# Finding the share of Al replaced by Ga that gives Al3InO6 (R3) the wanted band gap

For Al3InO6 (R3), we search for the share of Al replaced by Ga that gives a band gap of 4.354 eV within 0.100 eV, calculating each setting with HSE06 in VASP 6.6.1. Each crystal structure was first relaxed with PBE, and the calculations started from these geometries. Keep in mind that calculations are available only at 0, 33.3, 66.7 and 100 %, so the answer has to be one of these settings.

We start at 0 % and obtain 5.245 eV. Result of the first run, at an extreme setting: too high. Settings on one side are therefore excluded, and 33.3 % is run next. It gives 4.689 eV. A straight line through the last two runs reaches the target at about 53 %. The nearest available setting is 66.7 %, which gives 4.086 eV. There is no setting that works. The target of 4.354 eV falls between the results of the neighbouring settings 33.3 % and 66.7 %, and neither result is close enough. We take 66.7 %, the closer of the two, which gives 4.086 eV. Connecting the two results with a straight line, the target is reached at about 52 %.